### Setting the minimum direct gap of Al6As5P (Pm) by adjusting the biaxial strain in the (001) plane

Target: a minimum direct gap of 1.666 eV for Al6As5P (Pm), within 0.030 eV. The biaxial strain in the (001) plane is varied in r2SCAN runs with VASP. Runs are possible only at -4.5, -3, -1.5 and 0 %.

Starting at 0 % gives 1.775 eV. Because the first run already sits at the end of the available range and its result is too high, the search continues on the one remaining side with -3 %, which yields 1.474 eV. A straight line through the last two runs reaches the target at about -1.1 %. The nearest available setting, -1.5 %, gives 1.649 eV. This meets the target of 1.666 eV within tolerance, and no further runs are needed.

The table lists every run from this page in the order it was made.

```json
[
  {"strain (%)": 0, "minimum direct gap (eV)": 1.775},
  {"strain (%)": -3, "minimum direct gap (eV)": 1.474},
  {"strain (%)": -1.5, "minimum direct gap (eV)": 1.649}
]
```